The question is which of 13 crystals with the Heusler structure that contain molybdenum reaches an elastic constant C11 of 162.29 GPa, with a tolerance of 10.00 GPa. PET-OMat-S calculations in UPET test one candidate at a time. The following values of formation energy for the candidates come from earlier calculations.

```
candidate  formation energy (eV/atom)
AlRu2Mo                        -0.307
AlNi2Mo                        -0.193
Ti2PtMo                        -0.641
Ta2GaMo                         0.003
TiCo2Mo                        -0.083
Ti2RuMo                        -0.382
Ti2AlMo                        -0.319
V2WMo                          -0.093
NbWMo2                         -0.093
Hf2TiMo                         0.055
Ti2CuMo                        -0.115
Ta2InMo                         0.253
TiMn2Mo                        -0.233
```

Earlier results for crystals with the Heusler structure that contain molybdenum link formation energy and elastic constant C11: where the formation energy is higher, the elastic constant C11 is mostly lower. This rule guides the search.

Calculated first, AlRu2Mo gives an elastic constant C11 of 298.22 GPa. That lies above the target. Choosing a higher formation energy leads to Ta2GaMo, at 0.003 eV/atom, which gives 164.13 GPa. This crystal meets the target within the tolerance, which ends the search.